This section describes a search among 13 crystals that contain germanium for a minimum direct gap of 0.46 eV (tolerance 0.10 eV). Candidates were calculated sequentially with revTPSS in VASP 6.6.1.

The mean atomic mass of each candidate is already known and is listed below.

```
candidate        structure  mean atomic mass (u)
Ge3N4                I-43d                    39
SiGe3                  R3m                    61
Ru4Si3Ge                R3                    70
Zr2SiGeO8             Imm2                    34
Ge3N4               P6_3/m                    39
Si11Ge3                R3m                    38
Mg4Si2GeSnN8            P1                    29
GeSnO4              I4_1/a                    43
Hf2GeSnO8             Immm                    56
SiGeO4                Cmmm                    27
Ca2Ge         antifluorite                    51
MgGeN2              P2_1/c                    31
Si3Ge4Sn             P-43m                    62
```

Among crystals that contain germanium, a higher mean atomic mass has in earlier results mostly gone with a smaller minimum direct gap. The selection of candidates was guided accordingly.

1. The calculation for Hf2GeSnO8, the first candidate, gives 2.07 eV.
2. The value lies above the target. The next candidate, Ru4Si3Ge, has a higher mean atomic mass of 70 u and yields 0.31 eV.
3. The value lies below the target. The next candidate, Si3Ge4Sn, has a lower mean atomic mass of 62 u and yields 0.24 eV.
4. The calculation for Si3Ge4Sn runs counter to the rule of thumb, indicating that factors other than the mean atomic mass also play a role. As the result falls short of the target, we turned to SiGe3, whose mean atomic mass is lower (61 u). The calculated value is 0.42 eV.

The search is thus completed with SiGe3, whose value of 0.42 eV meets the target, after four runs.